Which shear strain between [010] and [001] gives Ga2TeSeS (Cc) a minimum direct gap of 1.733 eV, to within 0.007 eV? Calculations with LDA in GPAW 26.7.0 are used to find out. Before the calculations, each structure was relaxed using r2SCAN. Consider only 0, +1.5, +3 and +4.5 %, since runs at any other setting are not possible here.

At 0 %, the calculation yields 1.754 eV. The first value is too high, and it was obtained at an end of the range. Only one direction is left. Setting +1.5 % gives 1.731 eV. This meets the target: at +1.5 % the value is 1.731 eV. The search took two runs. Interpolated between the runs, the setting for exactly 1.733 eV is about +1.37 %.